# Fe2NiPd (P4/mmm): finding the biaxial strain in the (001) plane that gives the wanted volume per atom

At what biaxial strain in the (001) plane does the volume per atom of Fe2NiPd (P4/mmm) reach 11.81 Å³, within 0.03 Å³? We answer this with PBEsol calculations in VASP. Only a fixed set of settings can be run: -1.5, 0, +1.5 and +3 %.

At +3 %, the first run gives 12.36 Å³. With the value too high, we look to what we know: stretching a crystal usually gives it more volume. This points to 0 %, which gives 12.01 Å³. Using a straight line through the last two runs, we expect the target near -1.7 %. The closest setting is -1.5 %, and it gives 11.82 Å³. That falls within the tolerance. We are done after three runs.